### Finding a crystal with a given maximum zone-centre phonon frequency without LO shift among crystals of two elements

Which of 9 crystals of two elements has a maximum zone-centre phonon frequency without LO shift of 950 cm⁻¹, within 30 cm⁻¹? To find out, we calculate the maximum zone-centre phonon frequency without LO shift with revPBE+D3(BJ) in CP2K 2026.2 for one candidate after another.

The bulk modulus of each candidate is known from earlier calculations and is listed below.

| candidate | bulk modulus (GPa) |
|---|---|
| BN (wurtzite) | 385.39 |
| InTe (P6_3/mmc) | 26.94 |
| GaN (wurtzite) | 181.31 |
| InSb (wurtzite) | 43.66 |
| ZnO (wurtzite) | 132.19 |
| AlSb (wurtzite) | 58.00 |
| InAs (zinc blende) | 56.38 |
| InSe (P6_3/mmc) | 30.50 |
| SiO2 (rutile) | 290.45 |

For crystals of two elements, earlier results suggest that a higher bulk modulus usually comes with a higher maximum zone-centre phonon frequency without LO shift, and the search follows this. We start with InTe. Its maximum zone-centre phonon frequency without LO shift is 212 cm⁻¹. The value lies below the target. The next candidate, SiO2, has a higher bulk modulus of 290.45 GPa and yields 962 cm⁻¹. That matches the target of 950 cm⁻¹, so this crystal is the one sought.